We search 14 sheets that contain oxygen for a work function of 7.244 eV, within 0.100 eV, using PBE+D3(BJ) calculations in VASP, one candidate after another. For each candidate, the mean nearest-neighbour distance was obtained in earlier calculations. The values are collected here.

| candidate | form | mean nearest-neighbour distance (Å) |
|---|---|---|
| TiBrO | 2 layers | 2.18 |
| TiClO | 2 layers | 2.13 |
| RuCl2O | 2 layers | 2.11 |
| VMn3O8 | single layer | 1.92 |
| Ca2FeClO3 | single layer | 2.18 |
| NdIO | single layer | 2.69 |
| Mn2FeO6 | single layer | 1.90 |
| CrNiO4 | 2 layers | 1.90 |
| CrCo3O8 | single layer | 1.88 |
| MoSO | single layer | 2.25 |
| CoO2 | single layer | 1.87 |
| VOF | 2 layers | 1.96 |
| VClO | single layer | 2.08 |
| FeCoO4 | single layer | 1.88 |

The choice is guided by earlier results for sheets that contain oxygen, where a smaller work function is mostly found together with a larger mean nearest-neighbour distance.

The first candidate is CrCo3O8, with a work function of 7.531 eV. The result is too high, so the search moves to a larger mean nearest-neighbour distance. For VMn3O8, with 1.92 Å, the value is 6.585 eV. Too low. A smaller mean nearest-neighbour distance is needed, so Mn2FeO6 (1.90 Å) is next, giving 7.251 eV. So Mn2FeO6 is the answer, with 7.251 eV, found after three runs.